Which of 12 crystals that contain oxygen has a maximum atomic spin moment of 0.586 μB, within 0.100 μB? The maximum atomic spin moment is calculated with PBE in CP2K, one candidate at a time. The calculations used structures previously relaxed with PBEsol. Earlier calculations give the density of states near the Fermi level of all candidates. They are collected in the following table.

| candidate | DOS within 0.2 eV of the Fermi level (states/eV per atom) |
|---|---|
| La2ScRuO6 (P4/mmm) | 0.293 |
| SrCaRu2O6 (I-42m) | 1.054 |
| Al2RuBiO6 (R3) | 0.420 |
| TiNbO4 (I-4m2) | 0.544 |
| Sc2RuBiO6 (R3) | 0.460 |
| SrRuO3 (I4/mcm) | 1.069 |
| HfVO4 (P4/mmm) | 0.288 |
| NbMn2RuO6 (R3) | 0.357 |
| ZrCo2PbO6 (P4/mmm) | 0.364 |
| SrRu2PbO6 (I-42m) | 1.084 |
| Ba2CoWO6 (Fm-3m) | 0.471 |
| Sc2CoSnO6 (P-6m2) | 0.210 |

Among crystals that contain oxygen, earlier results indicate that a higher density of states near the Fermi level mostly goes with a smaller maximum atomic spin moment. The choice of candidates was guided by this.

1. For Ba2CoWO6, taken first, the maximum atomic spin moment is found to be 2.685 μB.
2. To bring the value down, SrCaRu2O6 is calculated (density of states near the Fermi level 1.054 states/eV per atom, higher): 0.000 μB.
3. To raise the value, TiNbO4 is calculated (density of states near the Fermi level 0.544 states/eV per atom, lower): 0.537 μB.

The crystal sought is therefore this one. No further candidates were examined.